Which of 11 crystals of space group P6_3mc had a density of 8.22 g/cm³, to within 0.20 g/cm³, was determined by calculating one candidate at a time with revPBE in SIESTA 5.4.2.

Each candidate was listed with its mean atomic mass, which was known beforehand.

| candidate | mean atomic mass (u) |
|---|---|
| ZrSiC2 | 35.8 |
| VGaC2 | 36.2 |
| TaGaC2 | 68.7 |
| SiC | 20.0 |
| PbS | 119.6 |
| HfGeO4 | 52.5 |
| HfSiC2 | 57.6 |
| NbSiC2 | 36.3 |
| TiSiC2 | 25.0 |
| Ti3NbO8 | 30.4 |
| TaSiC2 | 58.3 |

Since earlier results for crystals of space group P6_3mc had mostly paired a higher mean atomic mass with a higher density, this relation was used to pick the next candidate.

The search started with TaSiC2, for which the result was 7.67 g/cm³.

This was too low, so a crystal with a higher mean atomic mass came next: TaGaC2, with 68.7 u. It gave 8.11 g/cm³.

This crystal met the tolerance, and the search stopped after two runs.